### Selecting among crystals of four elements by minimum direct gap

The question is which of 11 crystals of four elements has a minimum direct gap of 0.9 eV, within 0.1 eV. The minimum direct gap is calculated with HSE06 in the unnamed plane-wave code, for one candidate at a time. The geometry of each crystal was relaxed beforehand, using r2SCAN. For each candidate, the known mean atomic mass is listed below.

<table>
<tr><th>candidate</th><th>mean atomic mass (u)</th></tr>
<tr><td>Cd3TeSeS (Imm2)</td><td>95.98</td></tr>
<tr><td>Ca2ZrHfO6 (Fm-3m)</td><td>44.59</td></tr>
<tr><td>GaCuHg2Te4 (I-4)</td><td>130.61</td></tr>
<tr><td>MgCd4Te3Se2 (R3m)</td><td>101.47</td></tr>
<tr><td>CdAg2SnSe4 (I-42m)</td><td>95.34</td></tr>
<tr><td>GeBi2Te2Se2 (Imm2)</td><td>129.10</td></tr>
<tr><td>Zn3Cd3Se2S4 (P3m1)</td><td>68.30</td></tr>
<tr><td>In2CuAgTe4 (I-4)</td><td>113.93</td></tr>
<tr><td>Ba2SrTi3O9 (P-3m1)</td><td>43.32</td></tr>
<tr><td>Mg2GaAgSe4 (I-42m)</td><td>67.76</td></tr>
<tr><td>Cu2AgPSe4 (I-42m)</td><td>72.73</td></tr>
</table>

Among crystals of four elements, the mean atomic mass and the minimum direct gap mostly move in opposite directions. So a higher mean atomic mass points to a smaller minimum direct gap. This guides the next choice.

First, Cd3TeSeS is calculated. The result is 1.4 eV. The result is too high. The next candidate is MgCd4Te3Se2, with a higher mean atomic mass of 101.47 u. It gives 1.1 eV. A straight line through the last two results puts the target at a mean atomic mass of about 105.13 u. Of the candidates left, In2CuAgTe4 comes nearest, at 113.93 u. It gives 0.9 eV. The value is close enough to 0.9 eV. This crystal is therefore the answer.